The search covers 10 crystals of space group I-42d, looking for one with a minimum optical phonon frequency of 31.7 cm⁻¹, within 3.0 cm⁻¹. Each candidate is calculated separately with PET-OMAD-S in UPET. Earlier calculations supply one number per candidate, the volume per atom:

```
candidate	volume per atom (Å³)
BeSnSb2	27.46
BSi2Sb	18.15
AlCuTe2	26.98
ZnSiAs2	21.39
TlAgSe2	28.38
ScInN2	14.83
TiAlN2	11.24
BeSnAs2	21.92
CuBTe2	21.30
MgGeAs2	24.64
```

The search is guided by earlier results for crystals of space group I-42d, in which a larger volume per atom usually came with a lower minimum optical phonon frequency. First up is CuBTe2, which gives 66.9 cm⁻¹. The result lies above the target. We move to a crystal with a larger volume per atom, MgGeAs2 (24.64 Å³), and get 61.0 cm⁻¹. The value is above the target, so the next choice is TlAgSe2, with a larger volume per atom of 28.38 Å³, and it gives 32.5 cm⁻¹. This crystal meets the target, and the search stops here.